## Setting the density of Co3Ni2Si10 (Immm) through the biaxial strain in the (100) plane

We determine the biaxial strain in the (100) plane for which the density of Co3Ni2Si10 (Immm) comes to 5.056 g/cm³, within 0.010 g/cm³, by a sequence of calculations with PBE in SIESTA. At settings other than -3, -2, -1 and 0 %, no runs could be done.

The first run, at 0 %, gives 4.860 g/cm³. The current result is too low, and stretching a crystal usually lowers its density. This fixes the side on which the next setting is chosen. At -2 % the calculation gives 4.987 g/cm³.

By a linear estimate based on the last two runs, the target lies at about -3.1 %. The next run is therefore at -3 %, with the result 5.052 g/cm³. This lies within the tolerance, and the search ends after three runs.